Take Tl2SnCl6 (Fm-3m). Which share of Tl replaced by Cs gives it a lattice parameter a of 7.323 Å, to within 0.020 Å? We'll find out by running PBEsol in the unnamed code. The choices are 0, 25, 50, 75 and 100 %. Those are the only settings we can run.

The first run is at 75 %, and it gives 7.243 Å. We're below the target. Which way to move? One run can't say. So we try 100 %, and get 7.327 Å. That is inside the tolerance. We end the search after two runs. Between the runs, an interpolation puts exactly 7.323 Å near 98.8 %.